Searching films that contain tellurium for a target ionisation energy

This section identifies which of 10 films that contain tellurium has an ionisation energy of 5.689 eV, within 0.030 eV. We calculated candidates one by one with HSE06@PBE in GPAW. Structural relaxation had been done with PBEsol before these calculations.

Earlier calculations provide the band gap for all candidates. The table lists them.

| candidate | crystal structure | film | band gap (eV) |
|---|---|---|---|
| GeTe2O6(010) | P2_1/c | 10.3 Å | 3.967 |
| GaInTeS(100) | Pmn2_1 | 8.2 Å | 0.903 |
| Zn2HgTe3(11-20) | P3m1 | 8.8 Å | 2.034 |
| MgTe(11-20) | wurtzite | 6.8 Å | 3.463 |
| MgZnTe2(11-20) | R3m | 8.8 Å | 2.905 |
| Cd3TeSeS(010) | Cm | 4.3 Å | 2.821 |
| Mg5Zn5Te4Se6(11-20) | – | 10 Å, Te at the surface | 3.146 |
| ZnBe2CdTe3Se(010) | Cm | 4.1 Å | 3.448 |
| Ge3Te2S(010) | Cm | 8.1 Å | 1.136 |
| ZnCd2Te2S(11-20) | P3m1 | 8.6 Å | 2.261 |

For films that contain tellurium, earlier results show that the ionisation energy is mostly higher where the band gap is larger. The search made use of this. The first calculation, for ZnBe2CdTe3Se(010), gives 6.074 eV. To lower the result, we chose MgZnTe2(11-20), whose band gap is smaller (2.905 eV). This gives 5.995 eV. The result exceeds the target. ZnCd2Te2S(11-20), with its smaller band gap of 2.261 eV, gives 5.880 eV. A linear estimate places the target near a band gap of 1.191 eV. The closest remaining candidate is Ge3Te2S(010), with 1.136 eV, which gives 4.976 eV. A straight line through the last two results points to a band gap near 2.023 eV. The nearest candidate left is Zn2HgTe3(11-20) (2.034 eV), and it gives 5.541 eV. The search ends here with no result. The band gap sought lies between 2.034 eV and 2.261 eV, as follows from the computed values and the search rule. None of the uncomputed candidates falls in this window. The closest result remains that of Zn2HgTe3(11-20), at 5.541 eV, against a target of 5.689 eV.